Search for the share of Pb replaced by Na at which PbSe (rock salt) reaches a given lattice parameter a

Goal: a lattice parameter a of 6.050 Å for PbSe (rock salt), within 0.002 Å, by varying the share of Pb replaced by Na. All runs use SOGGA in VASP. Each run must use one of the following settings: 0, 3.7, 6.25 and 12.5 %.

At 12.5 %, the first calculation gives 6.017 Å. The value from the first run, made at an end of the range, is too low. The settings left all lie on one side. The next run uses 3.7 % and yields 6.051 Å. The result lies within the tolerance of the target, and the search stops after two runs.